The aim of this numerical experiment is to find the strain along [0001] under uniaxial stress at which the volume per atom of Hf4TiC2N3 (R3m) reaches 11.351 Å³, within 0.009 Å³, using PBEsol calculations in the unnamed code. Only the settings -1.5, -0.75, 0, +0.75 and +1.5 % are admissible in the runs, which means that the search proceeds over these values alone.

A first calculation at -0.75 % gives a value of 11.309 Å³. As the current result is too low and stretching a crystal usually gives it more volume, the search continues on the side this indicates, with 0 %. That run gives 11.355 Å³. With this value inside the tolerance, the search is complete after two runs. Interpolation between the results places the exact value of 11.351 Å³ at about -0.065 %.